Using PBE in GPAW 26.7.0, we calculate the formation energy of one candidate at a time, looking among 14 crystals that contain lanthanum for one that gives -3.069 eV/atom within 0.100 eV/atom.

From earlier calculations, we already know the volume per atom of each candidate. They are listed here.

```
candidate,structure,volume per atom (Å³)
BaLaInO4,I4mm,16.4
KLaZr2O6,Pmma,14.1
Li2LaGa,Heusler,20.6
LaAl3Ni,I4mm,19.5
LaScAl2O6,P4/mmm,10.4
LaScBi2O6,R3,16.0
La2PN,R-3m,22.9
NaCaLaI6,P312,43.6
LaTaSi2O8,I-4m2,12.2
LaGa2,P6/mmm,24.3
LaScTa2O8,C2,12.7
LaScO3,P3m1,14.2
La2Se2S,P-6m2,35.1
LaFeS3,cubic perovskite,19.4
```

For crystals that contain lanthanum, earlier results suggest that a larger volume per atom usually goes with a higher formation energy. This helps us decide which candidate to try. The first candidate is LaFeS3, and its formation energy comes out as -1.073 eV/atom. We are above the target, so we go to LaScAl2O6, whose volume per atom of 10.4 Å³ is smaller. This gives -3.013 eV/atom. This crystal matches the target closely enough, and the search is complete.